Using PBE in VASP 6.6.1, we look for a crystal with a density of 10.23 g/cm³, within 0.40 g/cm³, among 10 crystals of space group I4/m. The candidates are calculated one by one. We already know the mean atomic mass of all candidates. They are listed below.

| candidate | mean atomic mass (u) |
|---|---|
| CuSn4 | 107.7 |
| Sb2Se5 | 91.2 |
| SiSn4 | 100.6 |
| Cd4Te | 115.4 |
| FeCo4 | 58.3 |
| Hf5H2 | 127.8 |
| Al4Cu | 34.3 |
| Sc4Al | 41.4 |
| Ta4In | 167.7 |
| SnP4 | 48.5 |

Earlier results tell us something useful here: among crystals of space group I4/m, the density is mostly higher when the mean atomic mass is higher. The choice of candidates follows this trend. Starting with Sc4Al, we get a density of 3.08 g/cm³. The result is below the target. We therefore pick a crystal with a higher mean atomic mass, Hf5H2 (127.8 u), and get 12.58 g/cm³. Fitting a straight line through the last two results, the target lies near a mean atomic mass of 106.4 u. So we try CuSn4, with a mean atomic mass of 107.7 u, and obtain 7.27 g/cm³. A linear estimate gives a mean atomic mass of about 118.9 u for the target. The nearest remaining candidate is Cd4Te (115.4 u), which gives 7.58 g/cm³. This is where the search stops without a match. Going by the results so far and the rule we used to pick candidates, the crystal we want should have a mean atomic mass between 115.4 u and 127.8 u. None of the untried candidates falls in that window. The closest we got was Hf5H2, with 12.58 g/cm³.